## Finding a target defect formation energy among hafnium vacancies

Among 13 hafnium vacancies, we look for one that reaches a defect formation energy of 5.8 eV, within 0.5 eV, calculating each candidate with SevenNet-0 in SevenNet 0.13.0. We know the maximum shift of a host atom of each candidate from earlier calculations, and the table shows these values.

| candidate | crystal structure | defect | max. shift of a host atom (Å) |
|---|---|---|---|
| Hf4Al2CN | P-3m1 | Hf vacancy (next to 3 N), cell of 31 atoms | 0.14 |
| Hf2AlPt2Sb | I-42d | Hf vacancy, cell of 23 atoms | 0.11 |
| Hf3N2 | R-3m | Hf vacancy (3-fold site), cell of 34 atoms | 0.09 |
| HfTiN2 | Cmmm | Hf vacancy (site 2 of 2), cell of 23 atoms | 0.13 |
| Hf3TiO8 | I-42m | Hf vacancy (8-fold site), cell of 23 atoms | 0.47 |
| ZrHf3C2N2 | P4mm | Hf vacancy (site 1 of 3), cell of 31 atoms | 0.15 |
| HfZn2GeO6 | R3 | Hf vacancy, cell of 39 atoms | 0.48 |
| HfCo2Si2 | I4/mmm | Hf vacancy, −1.5% biaxial strain in the (001) plane, cell of 24 atoms | 0.11 |
| HfNb2CN2 | P-3m1 | Hf vacancy, cell of 23 atoms | 0.11 |
| Ba2Hf7O16 | R-3 | Hf vacancy (6-fold site), cell of 24 atoms | 0.21 |
| HfTiO4 | P2_1 | Hf vacancy, cell of 23 atoms | 0.53 |
| HfS2 | – | Hf vacancy, sheet, cell of 35 atoms | 0.10 |
| HfTi3O8 | P-4m2 | Hf vacancy, cell of 47 atoms | 0.32 |

The choice follows a trend from earlier results for hafnium vacancies: those with a larger maximum shift of a host atom mostly have a higher defect formation energy.

We begin with the Hf vacancy in Hf3TiO8 and obtain 16.0 eV.

This is too high, so the next candidate has a smaller maximum shift of a host atom: the Hf vacancy in Ba2Hf7O16, with 0.21 Å. It gives 17.3 eV.

With the Hf vacancy in Ba2Hf7O16, the result departs from the target despite the rule of thumb, so the maximum shift of a host atom alone does not settle it. Since the value is too high, we choose the Hf vacancy in Hf3N2, with a smaller maximum shift of a host atom of 0.09 Å. The calculation gives -0.2 eV.

The last two points, on a straight line, place the target near a maximum shift of a host atom of 0.13 Å. We choose the Hf vacancy in HfTiN2, whose maximum shift of a host atom of 0.13 Å comes closest, and obtain 3.7 eV.

Joining the last two results by a straight line, we expect the target at a maximum shift of a host atom of about 0.15 Å. The Hf vacancy in ZrHf3C2N2, at 0.15 Å, lies nearest and gives 5.9 eV.

This value meets the target of 5.8 eV, so the search has found its crystal.